# Search among silver-doped crystals for a crystal with a specified substitution energy

Among 11 silver-doped crystals, the aim was to find one with a substitution energy of 8.304 eV within 0.300 eV. The substitution energy was calculated for one candidate at a time with r2SCAN in the unnamed code. Previously calculated values of the distance to the site's neighbours for the candidates are summarised below.

```
candidate  crystal structure                      defect  mean distance to neighbours (Å)
LiNbO3                   R3c  Ag-doped, cell of 40 atoms                            2.454
ThAl8Pd4              I4/mmm  Ag-doped, cell of 26 atoms                            2.731
GeO2                P4_12_12  Ag-doped, cell of 24 atoms                            1.958
In2AuSn2                C222  Ag-doped, cell of 30 atoms                            2.899
CaSO4                   Cmcm  Ag-doped, cell of 48 atoms                            2.500
BeSe             zinc blende  Ag-doped, cell of 54 atoms                            2.502
VPt3              Cu3Au type  Ag-doped, cell of 32 atoms                            2.780
Cu3Pt             Cu3Au type  Ag-doped, cell of 32 atoms                            2.625
GeTe                     R3m  Ag-doped, cell of 32 atoms                            3.072
LaCd2Ru2B             P4/mmm  Ag-doped, cell of 24 atoms                            2.279
CuInS2                 I-42d  Ag-doped, cell of 32 atoms                            2.498
```

Earlier results for silver-doped crystals had shown a tendency for those with a larger distance to the site's neighbours to have a lower substitution energy, and the search made use of this.

The initial candidate, Ag-doped In2AuSn2, gave a substitution energy of 0.648 eV. As the last result was too low, the search moved to a smaller distance to the site's neighbours and took Ag-doped GeO2 (1.958 Å), giving 8.112 eV. With this result, the crystal that was looked for had been found.